This search finds the biaxial strain in the (010) plane for which the band gap of Al3InO6 (Cm) equals 3.369 eV within 0.010 eV. Calculations: TPSS, VASP. All crystal structures had been relaxed with r2SCAN before these calculations. Calculations exist for 0, +0.8, +1.6 and +2.4 % and for no other settings.

Starting at +1.6 % yields 3.188 eV. Below target. With only one run the direction is unclear, so we test +0.8 %, which gives 3.279 eV. The linear estimate is about +0.01 %. We use 0 %, the nearest setting, and obtain 3.366 eV. The value is close enough. The search ends after three runs.

All runs described above are listed here in order.

| strain (%) | band gap (eV) |
|---|---|
| 1.6 | 3.188 |
| 0.8 | 3.279 |
| 0 | 3.366 |